The task is to find the share of Y replaced by Hf at which YB2 (P6/mmm) has a lattice parameter c of 3.8303 Å, to within 0.0200 Å. Calculations with rev-vdW-DF2, performed in VASP, provide the answer. Only the settings 0, 33.3, 66.7 and 100 % can be used in the calculations.

A first calculation is made at 66.7 %. The result is 3.5838 Å. The result falls short of the target. With only one run, the direction is not yet known, so 0 % is tried next, giving 3.8425 Å.

The result falls within the tolerance, and the search stops after two runs. If one interpolates between the runs, the value 3.8303 Å itself corresponds to a setting of about 3.1 %.